The question here is at which thickness of a film with (110) faces the mean nearest-neighbour distance of BN (zinc blende) reaches 1.5250 Å, within 0.0020 Å. Calculations with PBE in Quantum ESPRESSO 7.5 answer it. One thing to be aware of is that the setting cannot be varied freely. Runs are possible at 5.1, 6.4, 7.7 and 9 Å and at no other values.

Starting at 5.1 Å, the value is 1.4854 Å. Starting at an extreme setting has a useful consequence here: the value was too low, so every remaining candidate lies on the same side. The next run used 6.4 Å and returned 1.5119 Å.

This is closer, but still short of the target. So I went on to 7.7 Å, which gives 1.5157 Å. Moving in the same direction was correct but did not go far enough. At 9 Å, further along, the value is 1.5261 Å. Since this is within the tolerance, the search is finished, with four runs in total.